## Choosing the pressure for a wanted lattice parameter a of RuGe (P2_13)

Target: a lattice parameter a of 4.8532 Å for RuGe (P2_13), within 0.0020 Å. The pressure is varied in r2SCAN runs with GPAW. Calculations can be done at 0, 1.5, 3 and 6 GPa and at no other settings.

The first run, at 6 GPa, gives 4.8067 Å. Because pressure usually shortens the lattice parameters, a value that is too low points to 1.5 GPa as the next setting. It gives 4.8416 Å.

A straight line through the last two runs reaches the target at about 0.0 GPa. The nearest available setting, 0 GPa, gives 4.8543 Å. The result is within tolerance, which ends the search after three runs.